Which of these 14 crystals that contain aluminium has a shear modulus of 66 GPa, within 2 GPa? The shear modulus is calculated for one candidate at a time with SevenNet-0 in SevenNet 0.13.0.

We have the volume per atom for all candidates from earlier calculations. They are listed here.

```
candidate    structure  volume per atom (Å³)
Al2Ga9InN12         Cm                  11.8
Al2CoPt         P4/mmm                  13.1
TiTaAl2           Pmmm                  16.5
Al3As2P          I-4m2                  22.5
Al3CoNiRu         P4mm                  12.5
AlIn4As5           I-4                  28.3
Zr10Al3Sn3       P-62m                  22.2
Al3GaSb2As2         Pm                  26.5
AlGaBAs3          P3m1                  20.0
NaLiAl2O4       C222_1                  11.9
AlCuPd2           Pmma                  14.0
YAl3In2N6           Cm                  13.5
Al4CuIr           I422                  15.4
ScAlGa2O6           Cm                  11.1
```

In earlier results for crystals that contain aluminium, the shear modulus was mostly lower where the volume per atom was larger. This helps decide which candidate to try. The search opens with Al4CuIr, whose shear modulus is 11 GPa. The result is too low. We move to ScAlGa2O6, whose volume per atom is smaller at 11.1 Å³, and get 66 GPa. That matches 66 GPa within the tolerance, so this is our crystal.